Which of these 13 crystals of space group P3m1 has an elastic constant C12 of 47.4 GPa, within 1.0 GPa? We calculate the elastic constant C12 one candidate at a time, using r2SCAN+rVV10 in VASP. Earlier runs already give the volume per atom for all candidates. See the table.

| candidate | volume per atom (Å³) |
|---|---|
| In3AsP2 | 26.341 |
| Ga3AsP2 | 20.882 |
| MgCdHgTe3 | 34.362 |
| Hf3Se5S | 24.696 |
| PbBr2 | 35.219 |
| Al4Se3S | 24.183 |
| PtSnSe2S2 | 22.374 |
| MgCdHgS3 | 24.424 |
| AlGa2SbP2 | 22.802 |
| ZrHfSeS3 | 23.232 |
| MgCdHgSe3 | 27.901 |
| Ge3Te2Se | 25.648 |
| PtSnS4 | 21.159 |

Earlier results for crystals of space group P3m1 show that a larger volume per atom mostly goes with a lower elastic constant C12. This guides the choice.

Run 1 is ZrHfSeS3. The elastic constant C12 comes out at 28.4 GPa. Too low, so we look for a smaller volume per atom. Ga3AsP2 has 20.882 Å³. It gives 47.8 GPa. This is the crystal that was looked for. The search ends after two runs.